## Search over shear strain between [100] and [001] for a target Fermi velocity in WGe2 (I4/mmm)

Calculations with PBE in GPAW were used to determine at which shear strain between [100] and [001] the Fermi velocity of WGe2 (I4/mmm) comes to 4.742 ×10⁵ m/s, within 0.010 ×10⁵ m/s. The crystal structures used here had been relaxed beforehand with PBEsol. Runs are available at 0, +1.5, +3 and +4.5 % and at no other settings, which means the setting in question can only be one of these.

At 0 %, the first value obtained is 4.633 ×10⁵ m/s. The first run sat at one end of the available settings, and its value came out too low. That left settings on one side only, so the search moved to +1.5 %, which gave 4.657 ×10⁵ m/s. Continuing in the same direction, the next run at +3 % gives 4.738 ×10⁵ m/s. This satisfies the tolerance, and the search is complete.